I now ask what biaxial strain in the (001) plane brings the volume per atom of MgS (rock salt) to 18.60 Å³, allowing a tolerance of 0.04 Å³. To find out, I carried out a series of RPBE calculations in Quantum ESPRESSO. Calculations are available only at the following settings: -1, 0, +1 and +2 %.

I started the search at 0 %, where the value comes out as 18.34 Å³.

It is known that stretching a crystal usually gives it more volume. With the current value too low, this points me towards +2 %, where the result is 18.85 Å³.

On a linear estimate from the last two runs, the target lies at about +1.0 %. The next run was therefore at +1 %, which is as close as the settings allow, and it gives 18.59 Å³.

This lies within the tolerance of the target, so I end the search here, after three runs.